# Matching a required minimum direct gap within a set of crystals of space group Cm that contain sulfur

Calculations with PBE in the unnamed code were run on one candidate at a time to find which of 16 crystals of space group Cm that contain sulfur had a minimum direct gap of 0.950 eV, within 0.060 eV. Values of mean atomic mass, available in advance for all candidates, are listed here.

| candidate | mean atomic mass (u) |
|---|---|
| Ti4SN4O | 29.56 |
| Zn3HgTe2SeS | 95.37 |
| Sn4Se5S3 | 80.49 |
| Zn4Te2SeS | 78.47 |
| MgCd4Te4S | 101.64 |
| Cd7HgSe2S6 | 83.61 |
| Zn2Cd3S5 | 62.83 |
| Cd5Se2S3 | 81.62 |
| Mg7HgSe2S6 | 45.06 |
| AlGa2InS6 | 47.36 |
| CdHgS2 | 94.28 |
| Ge2SnTe2S | 91.87 |
| Zn3CdSeS3 | 60.46 |
| Zn4Cd4Te7S | 102.28 |
| Zn3PbTe2SeS | 96.20 |
| In8TeSeS6 | 82.34 |

Earlier results for crystals of space group Cm that contain sulfur showed that those with a higher mean atomic mass mostly had a smaller minimum direct gap. This guided the choice of candidates.

Starting with CdHgS2, the result was 0.249 eV.

To bring the value up toward the target, Zn2Cd3S5 was taken next for its lower mean atomic mass of 62.83 u. The result was 1.288 eV.

A straight line through the last two results put the target at a mean atomic mass of about 73.06 u. Of the remaining candidates, Zn4Te2SeS came nearest, with 78.47 u, and it gave 0.925 eV.

Its result lay close enough to the target of 0.950 eV, so this was the crystal that was looked for.